On the pressure required for a given density of Sr2IrS2O2 (I4/mmm)

At what pressure does the density of Sr2IrS2O2 (I4/mmm) reach 6.381 g/cm³, to within 0.030 g/cm³? This question is addressed here by calculations with PBE in CP2K 2026.2. The set of settings at which calculations were possible is limited to 0, 2.5, 5 and 7.5 GPa.

A first run is made at 0 GPa, giving 6.032 g/cm³.

Given that the present result is too low, and given that pressure raises the density, the appropriate next setting is 5 GPa. It gives 6.400 g/cm³.

This lies within the tolerance around the target of 6.381 g/cm³, and the search ends after two runs.